We are looking for an effective electron mass of 0.98 mₑ, within 0.04 mₑ, among 15 crystals that contain aluminium. The effective electron mass is calculated for one crystal at a time, with LDA in VASP 6.6.1.

Earlier calculations give the band gap for each candidate, as listed here.

```
candidate                 band gap (eV)
AlInCu2SeS3 (P1)                   0.70
AlIn3N4 (Cm)                       0.49
AlIn7As2P6 (Pm)                    0.56
YAlO3 (cubic perovskite)           2.80
AlGaBN3 (P3m1)                     2.87
La2ScAlO6 (P-6m2)                  3.14
AlGa4N5 (R3m)                      2.24
Al3In3As5P (P3m1)                  0.51
Al2CS (P3m1)                       1.56
Y3AlO6 (R-3)                       4.46
MgAl2Ga2CdO8 (Imm2)                2.98
ZnAl2Se2S2 (Cmm2)                  2.03
ScAl4GaN6 (P3m1)                   2.64
Y3AlGaIn3N8 (Cm)                   1.19
Al2InSb2As (I-4m2)                 0.37
```

Earlier results for crystals that contain aluminium show that those with a larger band gap mostly have a larger effective electron mass. We use this to guide the choice.

Starting with AlInCu2SeS3, we get 0.12 mₑ. Since the result is too low, YAlO3 comes next. Its band gap of 2.80 eV is larger. The calculation gives 0.44 mₑ. This is too low, so a crystal with a larger band gap is chosen next: Y3AlO6, with a band gap of 4.46 eV. It gives 1.92 mₑ. From the last two results, a straight line points to a band gap of about 3.41 eV. Among those left, La2ScAlO6 is closest with 3.14 eV. The calculation gives 0.98 mₑ. This crystal fits the target, and the search is done.